### Which of the crystals of space group R-3 that contain oxygen has the wanted band gap

Target band gap: 5.30 eV, within 0.10 eV. Candidates: 12 crystals of space group R-3 that contain oxygen. Calculated one by one, HSE06@PBE, GPAW. Crystal structures: relaxed with PBE first. The values here were calculated on those.

Each candidate's mean atomic mass is already available. Here it is.

| candidate | mean atomic mass (u) |
|---|---|
| TaNbAg2O6 | 58.56 |
| AlGa3O6 | 33.21 |
| NaSbO3 | 38.55 |
| KSbO3 | 41.77 |
| HfZnIn2O6 | 56.95 |
| TaPb2BiO6 | 90.03 |
| Li2WGeO6 | 36.63 |
| Ba2LaTaO6 | 69.05 |
| Cd4SiGeSn2O12 | 48.99 |
| SrSnB2O6 | 32.39 |
| LiSbO3 | 35.34 |
| Tl6TeO6 | 111.53 |

For crystals of space group R-3 that contain oxygen, a higher mean atomic mass mostly goes with a smaller band gap. That is from earlier results. We use it to pick the next candidate.

First candidate: Li2WGeO6. Band gap: 4.27 eV.

Under target, so lower mean atomic mass next. Candidate SrSnB2O6, mean atomic mass 32.39 u. Result: 5.36 eV.

This crystal is the one we wanted. Search done after two runs.